The aim is a crystal with a minimum direct gap of 2.68 eV, within 0.10 eV, chosen from 12 crystals of three elements. Candidates are calculated one by one with PBEsol in VASP.

What I have to start with is the mean atomic mass of each candidate, listed below.

| candidate | structure | mean atomic mass (u) |
|---|---|---|
| SnSiO4 | C2/m | 35 |
| MgZn3Te4 | P-43m | 91 |
| K6ZnS4 | P6_3mc | 39 |
| Y3ScO6 | P-3m1 | 41 |
| CsAlSe2 | Fd-3m | 79 |
| YCuS2 | R-3m | 54 |
| PbCO3 | Pnma | 53 |
| Rb2PdBr6 | Fm-3m | 84 |
| MgTi2O5 | Cmcm | 25 |
| CsLaO2 | P6_3/mmc | 76 |
| ScGa2N3 | I-4m2 | 38 |
| K2CrO4 | Cmcm | 28 |

Earlier results for crystals of three elements show that those with a higher mean atomic mass mostly have a smaller minimum direct gap. I use this to guide my choice. To begin, I calculate MgTi2O5 and obtain a minimum direct gap of 2.84 eV. Since the value lies above the target, I choose a crystal with a higher mean atomic mass. This is K2CrO4 (28 u), which gives 3.10 eV. The rule of thumb does not hold for K2CrO4, whose result moved away from the target. Evidently the mean atomic mass is not everything. The search goes on. Since the value lies above the target, I choose a crystal with a higher mean atomic mass. This is ScGa2N3 (38 u), which gives 2.39 eV. A linear estimate from the last two runs gives a mean atomic mass of about 34 u. The closest candidate still available is SnSiO4, at 35 u, and it comes out at 2.69 eV. That is within the tolerance, so this is the crystal I was looking for.